### Matching a required mean nearest-neighbour distance within crystals that contain bismuth

The question is which of 11 crystals that contain bismuth has a mean nearest-neighbour distance of 1.90 Å, within 0.04 Å. I calculate the mean nearest-neighbour distance with PET-OMat-S in UPET, one candidate at a time.

I start from the mean atomic mass, which is available for all candidates:

```
candidate          mean atomic mass (u)
PtBi (NiAs type)                    202
AlPd6BBi (P-6)                       98
TiRuBi2O6 (R-3)                      66
YBi (CsCl type)                     149
NaBiO3 (R-3)                         56
GaIn3Bi3As (Pmm2)                   140
AgBiS2 (I4_1/amd)                    95
BiSb (wurtzite)                     165
Al3Bi2As (P3m1)                      96
BiSbO4 (I4_1/a)                      66
BiVO4 (I4_1/a)                       54
```

Among crystals that contain bismuth, a higher mean atomic mass has mostly gone with a larger mean nearest-neighbour distance in earlier results, so I chose the next candidate on that basis. First run: TiRuBi2O6, giving 2.08 Å. Since the result is above the target, I picked a crystal with a lower mean atomic mass: BiVO4, at 54 u. It gives 1.87 Å. That matches the target of 1.90 Å, and the search ends after two runs.